The question was which of 12 films with (11-20) faces had a surface energy of 1.990 J/m², within 0.070 J/m². The surface energy was calculated for one candidate at a time with PET-MAD-S 1.6 in UPET. Values of mean nearest-neighbour distance from earlier calculations were available for all candidates and are given below.

| candidate | crystal structure | film | mean nearest-neighbour distance (Å) |
|---|---|---|---|
| AlCuTe2(11-20) | R-3m | 8.0 Å | 2.48 |
| LiAgCl2(11-20) | R-3m | 7.4 Å | 2.46 |
| Al5As4P(11-20) | R3m | 4.0 Å | 2.36 |
| CdHgTeSe(11-20) | R3m | 4.6 Å | 2.64 |
| Al3Ga2Sb5(11-20) | R3m | 8.7 Å | 2.65 |
| AlB2N3(11-20) | P3m1 | 5.5 Å | 1.49 |
| NbN(11-20) | NiAs type | 7.5 Å | 2.13 |
| Zn2Hg2SeS3(11-20) | P3m1 | 4.1 Å | 2.34 |
| NbSiC2(11-20) | P6_3mc | 8.0 Å | 1.90 |
| Al4CuPt(11-20) | R-3m | 8.2 Å | 2.46 |
| Hg3TeS2(11-20) | P3m1 | 4.4 Å | 2.53 |
| CaCdF4(11-20) | R-3m | 7.6 Å | 2.27 |

The search was guided by a trend seen earlier for films with (11-20) faces: where the mean nearest-neighbour distance was larger, the surface energy was mostly lower. For the first candidate, Al5As4P(11-20), the result was 0.691 J/m². A candidate with a smaller mean nearest-neighbour distance was needed because the result was too low. NbSiC2(11-20), with 1.90 Å, gave 2.007 J/m². This was the crystal sought, and the search ended after two runs.